At which biaxial strain in the (001) plane does the volume per atom of Al12Sb3As8P (Cm) reach 24.31 Å³, within 0.03 Å³? We answer this with a series of PET-OMAD-S calculations in UPET. Runs were possible at 0, +0.5, +1 and +1.5 % and at no other settings, which limits the question to these points.

The search opens with a run at 0 %, which gives 24.09 Å³.

The value so far was too low. Because stretching a crystal usually gives it more volume, the next run used +1 %, which gave 24.37 Å³.

The target lies between the results at 0 % and +1 %, so the next run is at +0.5 %, between the two. It gives 24.23 Å³.

Between +0.5 % and +1 %, two neighbouring settings, the result crosses 24.31 Å³, but neither value is close enough to count. The best available is +1 %, which gives 24.37 Å³. Interpolating linearly between the two suggests that the target would be met at about +0.79 %.